Search over biaxial strain in the (0001) plane for a target maximum zone-centre phonon frequency without LO shift in GaSe (P6_3mc)

We look for the biaxial strain in the (0001) plane that gives GaSe (P6_3mc) a maximum zone-centre phonon frequency without LO shift of 307.7 cm⁻¹, to within 0.7 cm⁻¹, using PBE+D3(BJ) in the unnamed plane-wave code. We can run the calculations only at -2.4, -1.2, 0 and +1.2 %.

First run at 0 %: 303.0 cm⁻¹.

That is too low, and one run does not show which way to go. A second run at −2.4 % gives 312.2 cm⁻¹.

We fit a straight line to the last two runs, which hits the target near −1.2 %. The run at −1.2 %, closest to that, gives 307.6 cm⁻¹.

This meets the target of 307.7 cm⁻¹, so no further runs are needed.

Here are the runs from this entry, in the order they ran.

```
strain (%)  max. phonon at Γ, no LO shift (cm⁻¹)
0                                          303.0
−2.4                                       312.2
−1.2                                       307.6
```